This entry tracks a search over strain along the line at right angles to a shortest lattice vector under uniaxial stress for WSeS (single layer). The target is an electron affinity of 3.86 eV within 0.01 eV, and each run uses PBEsol in VASP. Only 0, +1, +2 and +3 % are available as settings for the runs.

The search starts at 0 %, which gives 3.67 eV. Since the opening run already used the extreme setting and fell short, the search can only move one way from here. Running +2 % next: 3.79 eV. A straight line through the last two runs reaches the target near +3.2 %. The nearest available setting is +3 %, which gives 3.86 eV. Close enough to 3.86 eV. Done after three runs.